### The biaxial strain in its plane at which C (single layer) attains a prescribed mean nearest-neighbour distance

The biaxial strain in its plane is varied until the mean nearest-neighbour distance of C (single layer) lies within 0.0030 Å of 1.4569 Å. The mean nearest-neighbour distance is obtained with PBE in ABINIT. Only the settings -2.4, -1.2, 0, +1.2 and +2.4 % are available for calculation.

A first calculation at 0 % gives 1.4241 Å. The search has so far given a value that is too low. We used the fact that stretching a crystal usually moves its atoms apart to choose the next setting. That setting is +1.2 %. The result is 1.4411 Å. A linear estimate from the last two runs places the target near +2.3 %. The run at +2.4 %, the nearest available setting, gives 1.4582 Å. The target is met within the tolerance. The search ends with this run.